Finding which of the 9 crystals of four elements has a density of 3.8 g/cm³, within 0.2 g/cm³, meant calculating the candidates one after the other, which I did with MACE-MPA-0 in MACE.

The mean atomic mass was known beforehand for all candidates, and I have listed it in the table below.

```
candidate   structure  mean atomic mass (u)
Na2LiSbO4       P-6m2                    30
TaAlAgRu        F-43m                   104
NbPb2SbO6      P4/mmm                    73
RbCuAgBr4      P4/nmm                    82
HfTi2TaSi4       Pmmm                    71
SrLu2SnO6         R32                    65
Mg4ZrSnO8       F-43m                    31
VCo2NiSi2      Pmn2_1                    47
ZrGeSn2O8         I-4                    44
```

In earlier results for crystals of four elements, the ones with a higher mean atomic mass mostly have a higher density too, so I picked candidates with that in mind.

I started with NbPb2SbO6, whose density came out at 8.1 g/cm³.

Being too high, the result pointed to a crystal with a lower mean atomic mass. That was Na2LiSbO4, at 30 u, with a result of 3.7 g/cm³.

That makes this crystal the one being looked for, and the search stops here.